**Finding the biaxial strain in the (100) plane that gives ZrSnSe4 (Imma) a chosen mean nearest-neighbour distance**

Here the mean nearest-neighbour distance of ZrSnSe4 (Imma) should come out at 2.7187 Å, within 0.0007 Å. The unknown is the biaxial strain in the (100) plane. We search for it with PBE runs in VASP. Runs are only possible at -1, 0, +1 and +2 %.

A first calculation at 0 % gives 2.7201 Å.

The result so far is too high. Physics gives a guide here: stretching a crystal usually moves its atoms apart. Following it, we choose −1 % and obtain 2.7167 Å. Settings −1 % and 0 % sit next to each other. Their results lie either side of 2.7187 Å. Neither falls within the tolerance. The best available is 0 %, at 2.7201 Å. Drawing a line between the two results gives about −0.4 %.